**Finding the strain along [001] under uniaxial stress at which MgZnO2 (Pmn2_1) has the desired volume per atom**

The question is at which strain along [001] under uniaxial stress the volume per atom of MgZnO2 (Pmn2_1) reaches 12.17 Å³, within 0.01 Å³. I answered it with PBE calculations in VASP. Runs are restricted to the following settings: -2.4, -1.6, -0.8 and 0 %.

Starting at 0 %, the result is 12.28 Å³. So far the value is too high. The next setting follows from the fact that stretching a crystal usually gives it more volume, which points to −0.8 %. Its result is 12.25 Å³.

Drawing a straight line through the last two results gives roughly −2.93 %. The next run is at −2.4 %, the nearest available setting, and gives 12.17 Å³. With this result inside the tolerance, the search is complete after three runs.